Goal: a mean nearest-neighbour distance of 2.7380 Å (tolerance 0.0020 Å) for LaPt5 (P6/mmm), by adjusting the shear strain between [1-100] and [11-20]. Method: r2SCAN in VASP. Calculations can be carried out at 0, +1.8, +3.6 and +5.4 % and at no other setting.

I started at 0 % and obtained 2.7740 Å. I started at the end of the available range and got a value that was too high. That leaves only the settings on one side, and I continued with +3.6 %, which gave 2.7515 Å. From a straight line through the last two runs I expected the target near +5.8 %. The run at +5.4 %, the nearest setting, gave 2.7383 Å. At +5.4 % I obtained 2.7383 Å, which meets the target. In total I needed three runs.